## Screening crystals of space group P3m1 for a target maximum zone-centre phonon frequency without LO shift

We have 15 crystals of space group P3m1 and want one whose maximum zone-centre phonon frequency without LO shift is 787 cm⁻¹, give or take 20 cm⁻¹. The maximum zone-centre phonon frequency without LO shift is calculated with tblite at the GFN1-xTB level, one crystal at a time.

Earlier calculations provide the following values of the volume per atom for the candidates.

```
candidate   volume per atom (Å³)
TaSi4Ge2C3                  14.5
SiSn3                       30.7
NbSi3Ge2C2                  15.3
Si2SnC5                     10.7
Al6AsP5                     21.5
Si3Ge                       22.6
GaIn5As5N                   25.4
CuAgCl2                     23.7
Ge13Sn3                     25.7
W2Mo2SeS7                   17.5
NbW3Se2S6                   17.2
Ga6SbAs5                    24.9
Si5GeC6                     11.4
AlGa3SbP3                   23.4
Si3Ge3PbC                   21.6
```

Earlier results for crystals of space group P3m1 show that those with a larger volume per atom mostly have a lower maximum zone-centre phonon frequency without LO shift. We use this to guide our choice.

We start with Ga6SbAs5, whose maximum zone-centre phonon frequency without LO shift comes out as 246 cm⁻¹.

Too low. Following the rule of thumb, we move to a smaller volume per atom and try Si5GeC6 (11.4 Å³), which gives 771 cm⁻¹.

This is within the tolerance, so this crystal is the one we were looking for.